Searching crystals of space group I-42d for a chosen band gap

We are looking for a crystal with a band gap of 2.2 eV, within 0.1 eV, among 14 crystals of space group I-42d. The band gap of each candidate is calculated with HSEsol in VASP 6.6.1, one by one. The atomic positions and cell shapes come from an earlier relaxation with r2SCAN. The table below gives the mean atomic mass, which is known for all candidates:

<table>
<tr><th>candidate</th><th>mean atomic mass (u)</th></tr>
<tr><td>ZnSnAs2</td><td>83</td></tr>
<tr><td>ZnGeAs2</td><td>72</td></tr>
<tr><td>MgSiAs2</td><td>51</td></tr>
<tr><td>InAgSe2</td><td>95</td></tr>
<tr><td>AlGaBi2</td><td>129</td></tr>
<tr><td>ZnSnP2</td><td>62</td></tr>
<tr><td>CdGeAs2</td><td>84</td></tr>
<tr><td>GaAlP2</td><td>40</td></tr>
<tr><td>SiPbAs2</td><td>96</td></tr>
<tr><td>AlCuS2</td><td>39</td></tr>
<tr><td>ZnSnSb2</td><td>107</td></tr>
<tr><td>GaAlAs2</td><td>62</td></tr>
<tr><td>Hf2InPt2Sb</td><td>164</td></tr>
<tr><td>MgGeAs2</td><td>62</td></tr>
</table>

Past results for crystals of space group I-42d point the way, since a higher mean atomic mass in these crystals has mostly come with a smaller band gap.

1. The search begins with ZnSnSb2, giving 0.4 eV.
2. Since the value falls short, we look for a lower mean atomic mass and choose AlCuS2, with 39 u. Its result is 3.1 eV.
3. That is too high, so the next pick has a higher mean atomic mass: ZnGeAs2, at 72 u. It gives 1.0 eV.
4. On a straight line through the last two results, the target falls at a mean atomic mass of about 53 u. So we try MgSiAs2, the closest one left at 51 u, and get 1.8 eV.
5. Drawing a straight line through the last two points suggests a mean atomic mass of roughly 40 u. The nearest remaining candidate is GaAlP2 (40 u), which gives 2.2 eV.

That matches the target of 2.2 eV, so this crystal is the one the search was after.